## The Debye temperature across crystals of space group C2/m that contain palladium and how to hit a target

Which of 11 crystals of space group C2/m that contain palladium has a Debye temperature of 352.1 K, within 4.0 K? We calculate the Debye temperature for one candidate at a time with EAM in LAMMPS 22 Jul 2025.

The mean nearest-neighbour distance of every candidate is already known from earlier calculations. The table below collects these values.

| candidate | mean nearest-neighbour distance (Å) |
|---|---|
| Pd2Pt3 | 2.744 |
| NiPd | 2.572 |
| Co3Pd | 2.537 |
| Ni3Pd2 | 2.554 |
| Fe2CoNi3Pd2 | 2.588 |
| Ni3Pd | 2.520 |
| Co2PdPt | 2.614 |
| CoPd5 | 2.698 |
| Fe3Pd | 2.553 |
| AgAu3Pd4 | 2.792 |
| Pd3Pt2 | 2.724 |

Among crystals of space group C2/m that contain palladium, earlier results indicate that the mean nearest-neighbour distance and the Debye temperature tend to move in opposite directions. This is used to guide the choice. Our first calculation, for Fe3Pd, yields 320.1 K. The last result is too low, which points to a crystal with a smaller mean nearest-neighbour distance. For Ni3Pd, with 2.520 Å, we get 361.1 K. A straight line through the last two results puts the target at a mean nearest-neighbour distance of about 2.527 Å. Of the remaining candidates, Co3Pd (2.537 Å) comes closest, and it gives 352.4 K. That settles it: this is the crystal the search set out to find.